### Searching crystals of space group Fdd2 for a given density

Goal: find, among 10 crystals of space group Fdd2, a crystal with a density of 4.79 g/cm³, within 0.10 g/cm³. We run PBEsol in VASP on one candidate at a time. What we do know up front is the mean atomic mass of every candidate:

```
candidate,mean atomic mass (u)
BaSbBr,113
TiP2S6,34
As2O5,33
CaSbBr,81
Ag2O3,53
Sb2O3,58
SrSbBr,96
TaNbN2,75
Sc2O3,28
Nb3AsP2,69
```

In crystals of space group Fdd2, the trend from earlier results is that the density is mostly higher where the mean atomic mass is higher. We'll let that guide the choice.

The first candidate is BaSbBr, which gives 4.98 g/cm³. The value being too high, the search turns to SrSbBr, which has a lower mean atomic mass (96 u). Its calculated value is 4.79 g/cm³. So this is the crystal we were looking for.